The question was which of 11 point defects in crystals that contain bromine has a change in volume per atom of 0.720 %, within 0.070 %. The change in volume per atom was calculated with PET-OMat-S+D3(BJ) in UPET, for one candidate at a time. Listed below is the distance to the site's neighbours of each candidate, taken from earlier calculations.

| candidate | crystal structure | defect | mean distance to neighbours (Å) |
|---|---|---|---|
| SbBr3 | R-3 | Sn-doped, cell of 32 atoms | 2.940 |
| Ti2BrN2Cl | Pmm2 | S-doped, cell of 24 atoms | 2.343 |
| BiSbSe2Br2 | P2_1/m | As-doped, cell of 24 atoms | 2.717 |
| NiIBr | R3m | Cl-doped, cell of 24 atoms | 2.468 |
| Mg2IBr3 | P3m1 | Au-doped, cell of 24 atoms | 2.789 |
| RbBr | P4/mmm | 25% Se, +1% biaxial strain in the (001) plane | 3.533 |
| SiPBr | Ima2 | S-doped, cell of 30 atoms | 2.161 |
| MoTe4Br | P-1 | Cl-doped, cell of 24 atoms | 2.675 |
| Na2BrF | P4/mmm | S-doped, cell of 32 atoms | 2.638 |
| MgCdI2Br2 | Pmm2 | Te-doped, cell of 24 atoms | 2.745 |
| Hg3Te2Br2 | I2_13 | S-doped, cell of 28 atoms | 2.461 |

In the search, use was made of earlier results for point defects in crystals that contain bromine, which show that a larger change in volume per atom is mostly found together with a larger distance to the site's neighbours.

The first calculation was done for S-doped Ti2BrN2Cl and gave a change in volume per atom of -0.770 %.

To bring the result up, Sn-doped SbBr3 was taken next, as its distance to the site's neighbours of 2.940 Å is larger. It gave 0.684 %.

This agrees with the target of 0.720 % within the tolerance, and the search was concluded with this crystal. In total, two runs were made.